# Step by step: reaching a chosen volume per atom in LaYAl2O6 (R32) by changing the biaxial strain in the (0001) plane

We want to find the biaxial strain in the (0001) plane at which LaYAl2O6 (R32) has a volume per atom of 10.316 Å³, allowing 0.040 Å³ either way. Each run is a calculation with PET-OMAD-S in UPET. Runs are available at -2.4, -1.2, 0, +1.2 and +2.4 % and at no other settings.

We start at 0 % and get 10.581 Å³.

A value that is too high can be corrected with some basic physics: stretching a crystal usually gives it more volume. So we move to -2.4 %. This gives 10.201 Å³.

A straight line through the last two runs reaches the target at about -1.7 %. The nearest available setting is -1.2 %, which gives 10.380 Å³.

No setting reaches the target within the tolerance. The target of 10.316 Å³ lies between the results for the neighbouring settings -2.4 % and -1.2 %, but neither result is close enough. The closest is -1.2 %, with 10.380 Å³. A straight line between the two results reaches the target at about -1.6 %.

Below is the full list of runs from the steps above, kept in the order in which they were made.

<table>
<tr><th>strain (%)</th><th>volume per atom (Å³)</th></tr>
<tr><td>0</td><td>10.581</td></tr>
<tr><td>-2.4</td><td>10.201</td></tr>
<tr><td>-1.2</td><td>10.380</td></tr>
</table>